**Finding the share of Si replaced by Ge that gives Si (I4/mmm) a chosen maximum zone-centre vibration frequency**

For Si (I4/mmm), I searched for the share of Si replaced by Ge that gives a maximum zone-centre vibration frequency of 303.6 cm⁻¹ within 10.0 cm⁻¹, using calculations with r2SCAN in GPAW. Only 0, 25, 62.5, 87.5 and 100 % could be used as settings in my runs.

For a starting point I chose 25 %. This gave 508.4 cm⁻¹.
With the value too high and only one point so far, I needed a second run to see the trend. At 87.5 % I got 404.0 cm⁻¹.
Since the change was in the right direction but too small, I continued to 100 % and got 308.1 cm⁻¹.
Because this result is within the tolerance of the target, I did not need any further runs.